**Finding the pressure at which TaN (WC type) reaches a target change in volume per atom**

In this exercise, we look for the pressure at which TaN (WC type) has a change in volume per atom of −2.11 %, to within 0.10 %. The calculations use LDA in SIESTA 5.4.2. In this exercise, calculations are limited to 3, 6, 9 and 12 GPa.

The calculation at 6 GPa comes out at −1.47 %. That is too high. One run does not show which way to go, so the second run is at 3 GPa. It gives −0.75 %. The linear estimate from the last two runs is about 8.7 GPa. Of the available settings, 9 GPa is nearest. It gives −2.18 %. That meets the target of −2.11 % within the tolerance, and the search ends.